We search 11 crystals that contain lutetium for one with a transverse speed of sound of 2.7 km/s to within 0.1 km/s, running PET-OMAD-S calculations in UPET 0.3.1 one candidate at a time. The table below lists the volume per atom for every candidate, taken from earlier calculations.

```
candidate      structure  volume per atom (Å³)
Lu3TiH8            Pm-3m                 9.194
LuAuSn      half-Heusler                23.645
LuHf2B6             R-3m                10.050
LuCu2Si2          I4/mmm                14.823
Lu3InN             Pm-3m                19.898
LuTlTe2             R-3m                31.764
LuTl3         Cu3Au type                25.305
Lu2Pt2BiSb           R3m                23.170
LuAu2             I4/mmm                19.448
LuN            rock salt                12.682
Lu2ZnS4           spinel                21.768
```

For crystals that contain lutetium, earlier results suggest a simple guide: a larger volume per atom usually comes with a lower transverse speed of sound. We start with LuTlTe2, whose transverse speed of sound comes out as 1.4 km/s. With the result below the target, the next choice is Lu2Pt2BiSb, which has a smaller volume per atom of 23.170 Å³. Its result is 2.0 km/s. A linear estimate from the last two results points to a volume per atom near 13.144 Å³. Among those left, LuN is closest with 12.682 Å³, and its result is 3.4 km/s. A straight line through the last two results puts the target at a volume per atom of about 17.926 Å³. Of the crystals left, LuAu2 comes nearest, at 19.448 Å³, and gives 1.6 km/s. Drawing a straight line through the two latest results suggests a volume per atom of about 15.313 Å³. The closest remaining candidate is LuCu2Si2 (14.823 Å³), which gives 2.7 km/s. That lies close enough to 2.7 km/s, so this is the crystal the search was meant to find.